Goal: find the biaxial strain in the (0001) plane that brings the volume per atom of WMoS4 (P-6m2) to 17.9 Å³ within 0.1 Å³, using PBE+D3(BJ) calculations in VASP. For this check, calculations are possible at -2, -1, 0, +1 and +2 % only, and I cannot add intermediate settings.

The first run, at +1 %, gives 17.6 Å³. The value so far is too low. Since stretching a crystal usually gives it more volume, I moved to +2 %, which gave 17.9 Å³. This value is acceptable, and I stopped the search.